# Reaching a chosen minimum direct gap in Ga2SeS (single layer) by adjusting biaxial strain in its plane

At which biaxial strain in its plane does the minimum direct gap of Ga2SeS (single layer) reach 3.46 eV, within 0.01 eV? To answer this, calculations with HSE06@PBE in GPAW 26.7.0 are run at several settings. Before these calculations, the crystal structures had been relaxed with a different method, namely LDA. Runs can be made at -1, -0.5, 0, +0.5 and +1 %, but not at values in between or beyond these.

At -1 %, the initial run gives a value of 3.60 eV. With the first setting at the end of the range giving a value that is too high, there is only one direction left in which to look. The search therefore continues with 0 %, which yields 3.54 eV. From the last two points, a straight line hits the target at about +1.33 %. Running at +1 %, as close as the settings allow, yields 3.33 eV. Drawing a straight line through the two latest results, we expect the target near +0.38 %. We therefore run at +0.5 %, the closest setting available, and obtain 3.46 eV. Since this is within the tolerance, no further runs are needed, and the search ends after four runs.